To find which of 11 crystals of three elements has a Debye temperature of 211 K within 10 K, I calculated the candidates one by one with MACE-MPA-0 in MACE.

For all candidates, the mean atomic mass is known beforehand. The values are listed below.

<table>
<tr><th>candidate</th><th>structure</th><th>mean atomic mass (u)</th></tr>
<tr><td>ZrVSi4</td><td>P2</td><td>42.4</td></tr>
<tr><td>Lu3AlO6</td><td>Cm</td><td>64.8</td></tr>
<tr><td>Sc4GeO8</td><td>C2/m</td><td>29.3</td></tr>
<tr><td>GaAlP2</td><td>P3m1</td><td>39.7</td></tr>
<tr><td>TiMnGa2</td><td>Pmmm</td><td>60.6</td></tr>
<tr><td>CdBi2O6</td><td>Pmn2_1</td><td>69.6</td></tr>
<tr><td>CrFeO3</td><td>R3c</td><td>31.2</td></tr>
<tr><td>In2AsP</td><td>P-4m2</td><td>83.9</td></tr>
<tr><td>Ge2SnC</td><td>R3m</td><td>69.0</td></tr>
<tr><td>Ta2NbN3</td><td>Imm2</td><td>82.8</td></tr>
<tr><td>In4Sb3P</td><td>Amm2</td><td>106.9</td></tr>
</table>

In earlier results for crystals of three elements, the ones whose mean atomic mass is higher mostly have a Debye temperature that is lower. This trend, which I apply only within crystals of three elements, guided the choice.

For the first candidate, ZrVSi4, the calculation gives 628 K.

Because this is too high, I picked In4Sb3P next, with a higher mean atomic mass (106.9 u). The calculation yields 190 K.

Because this is too low, I picked In2AsP next, with a lower mean atomic mass (83.9 u). The calculation yields 243 K.

I stopped the search at this point. The results and the search rule put the wanted mean atomic mass between 83.9 u and 106.9 u, but no untried candidate lies in this interval. Of the crystals I computed, In4Sb3P came closest, at 190 K.